The effective hole mass of 8 crystals of two elements is calculated one by one with PBEsol+D3(BJ) (PySCF 2.15.1) until one reaches 0.6 mₑ within 0.1 mₑ. Relaxation was done separately, with PBEsol. Candidates with their band gap, as calculated before:

| candidate | structure | band gap (eV) |
|---|---|---|
| ZnS | zinc blende | 1.990 |
| Li2Te | antifluorite | 2.896 |
| GaP | zinc blende | 1.468 |
| ZnSe | zinc blende | 1.133 |
| KH | rock salt | 3.110 |
| ZnO | zinc blende | 0.480 |
| GaN | zinc blende | 1.641 |
| GaAs | zinc blende | 0.342 |

Guide for the search: in earlier results for crystals of two elements, effective hole mass mostly rises with band gap, a larger band gap going with a larger effective hole mass.

ZnSe first. Result 0.2 mₑ. Below target, so larger band gap next: Li2Te, band gap 2.896 eV, gives 0.4 mₑ. To bring the result up, KH is calculated next, with a larger band gap of 3.110 eV. It gives 1.1 mₑ. Result of the search: none. The target was 0.6 mₑ, and the results together with the guiding rule narrowed the band gap of the wanted crystal to the range 2.896 eV to 3.110 eV. The untried candidates all lie outside it. Of the three runs made, the one for Li2Te came nearest, with 0.4 mₑ.